### Step by step: choosing the thickness of a film with (10-10) faces for a wanted mean nearest-neighbour distance in AlAs (wurtzite)

In this example, the question is at which thickness of a film with (10-10) faces the mean nearest-neighbour distance of AlAs (wurtzite) reaches 2.4136 Å, within 0.0020 Å. To answer it, we run calculations with PET-MAD-S 1.6 in UPET 0.3.1. Keep in mind that runs can only be done at the following settings: 3.5, 7, 10.5 and 14 Å.

As a first run, we take 7 Å. This gives 2.3924 Å.

The value is too low. To learn which way to move, we need a second point, so we run at 10.5 Å and get 2.4134 Å. This result is close enough to the target of 2.4136 Å, and the search stops here after two runs.